Suppose we need the volume per atom of Bi3SbTe4Se2 (Pm) to be 32.04 Å³, within 0.10 Å³. Calculations with r2SCAN+D3(BJ) in VASP 6.6.1 tell us which biaxial strain in the (010) plane achieves this. Calculations are available only at the following settings: -2, -1, 0, +1 and +2 %.

We begin at 0 % and obtain 32.49 Å³. The value so far is too high. Since stretching a crystal usually gives it more volume, the next setting to try is −2 %, which gives 31.53 Å³. The last two runs, joined by a straight line, suggest about −0.9 %. We therefore try −1 %, the nearest available setting, which gives 32.00 Å³. With that, the target is met within the tolerance, and the search ends.